A screen of crystals of space group R3m by maximum zone-centre phonon frequency without LO shift

Which of 11 crystals of space group R3m has a maximum zone-centre phonon frequency without LO shift of 278.7 cm⁻¹, within 5.0 cm⁻¹? The maximum zone-centre phonon frequency without LO shift is calculated with rVV10 in the unnamed code, one candidate at a time.

Values of the volume per atom for all candidates, known from earlier calculations, are given here.

| candidate | volume per atom (Å³) |
|---|---|
| SnSb2Te2Se2 | 31.356 |
| GeBiSbS4 | 24.639 |
| Al2TeSe | 28.771 |
| WTe2 | 26.761 |
| Ga2TeSe2 | 24.787 |
| TiSe2 | 22.680 |
| NbTe2 | 27.981 |
| HgSnTeSe | 28.921 |
| In2SeS | 28.893 |
| BiSbTeSe2 | 30.960 |
| SnBiSbTe4 | 34.766 |

To choose among the candidates, we use what earlier results for crystals of space group R3m show: a larger volume per atom mostly comes with a lower maximum zone-centre phonon frequency without LO shift.

First calculated is HgSnTeSe, and the result is 116.1 cm⁻¹.

Because this is too low, we try TiSe2, which has a smaller volume per atom (22.680 Å³), and obtain 280.3 cm⁻¹.

That is within the tolerance of the target, and this crystal is the one we wanted.